This section follows a search through 10 crystals of space group Cm for an effective electron mass of 0.17 mₑ, with a tolerance of 0.01 mₑ, where each candidate was calculated in turn with LDA in SIESTA. The following table gathers the minimum direct gap of the candidates, taken from earlier calculations.

| candidate | minimum direct gap (eV) |
|---|---|
| In3Se2S | 0.32 |
| Ga2AsP | 1.16 |
| Zn2SeS | 1.79 |
| YAl2GaN4 | 2.88 |
| Mg3HgO4 | 0.68 |
| In2IBr | 0.74 |
| Cd4TeSe2S | 0.46 |
| ScAl2GaN4 | 3.52 |
| Zr2TiGeO8 | 3.48 |
| ZnPb3Se2S2 | 1.30 |

The choice of candidates was guided by a trend seen earlier for crystals of space group Cm: where the minimum direct gap is larger, the effective electron mass is mostly larger as well.

For ZnPb3Se2S2, the first candidate, the calculated effective electron mass is 0.32 mₑ.

Being too high, the result leads to In2IBr, a candidate with a smaller minimum direct gap of 0.74 eV. Its calculation gives 0.17 mₑ.

This crystal meets the target within the tolerance and ends the search.